Which of the 12 crystals that contain tellurium has a volume per atom of 23.68 Å³, give or take 0.70 Å³? I checked one candidate at a time with PBE calculations in VASP 6.6.1. For guidance I had the mean atomic mass of all candidates already, as in this table.

```
candidate,mean atomic mass (u)
Hf3Te (ReO3 type),165.8
NbTe (CsCl type),110.3
Pb4TeSe3 (P1),149.2
TiTe (R-3m),87.7
In3Mo3Te (P6_3/m),108.6
TiTl2Te3 (P6_3/mcm),139.9
Pb2Te (antifluorite),180.7
CdTe (P4/nmm),120.0
BiTe (P-3m1),168.3
Be3Te2S (P-6m2),52.4
SbTe2O3 (P4mm),70.8
Sc2BeTe4 (P-6m2),87.0
```

For crystals that contain tellurium, previous results suggest that the mean atomic mass and the volume per atom mostly rise together. Candidates with a higher mean atomic mass should therefore have a larger volume per atom, and I chose on that basis.

CdTe came first and gave 38.88 Å³.

With the result too high, Be3Te2S came next because of its lower mean atomic mass (52.4 u). It gave 22.27 Å³.

Going by a straight line through the last two results, a mean atomic mass of about 58.1 u should hit the target. That made SbTe2O3, with 70.8 u, the next choice, and it gave 18.85 Å³.

Against the rule of thumb, SbTe2O3 took the result further from the target, which shows that the mean atomic mass isn't all that matters. Since the result was too low, I moved to a crystal with a higher mean atomic mass, In3Mo3Te (108.6 u), and got 23.45 Å³.

Since this is within the tolerance, this crystal is the answer, found after four runs.